Task: find the thickness of a film with (100) faces at which the work function of AlGa (Cmmm) reaches 4.22 eV, within 0.01 eV. Calculations with PBEsol in VASP 6.6.1 answer this. Only the following settings are available for runs: 6.1, 10.1, 14.2 and 18.2 Å.

A first calculation at 14.2 Å yields 4.25 eV. Above target, direction unknown. Next run at 6.1 Å: 4.47 eV. Moving to the other side, a run at 18.2 Å yields 4.22 eV. That meets the target within the tolerance. The search stops here after three runs.